Finding the biaxial strain in the (0001) plane that gives NaMoO2 (R-3m) a chosen Fermi velocity

The task: find the biaxial strain in the (0001) plane at which NaMoO2 (R-3m) has a Fermi velocity of 6.10 ×10⁵ m/s, within 0.02 ×10⁵ m/s. We calculate with PBEsol in GPAW. The answer has to come from a fixed set of settings, because runs are possible only at -1.2, 0, +1.2 and +2.4 %.

At 0 %, our first run yields 6.28 ×10⁵ m/s.

That is too high, and one run does not show which way to go, so we try +2.4 %. It gives 5.95 ×10⁵ m/s.

A straight line through the last two runs reaches the target at about +1.3 %. The nearest available setting is +1.2 %, which gives 6.11 ×10⁵ m/s.

This is within the tolerance, so the search stops here.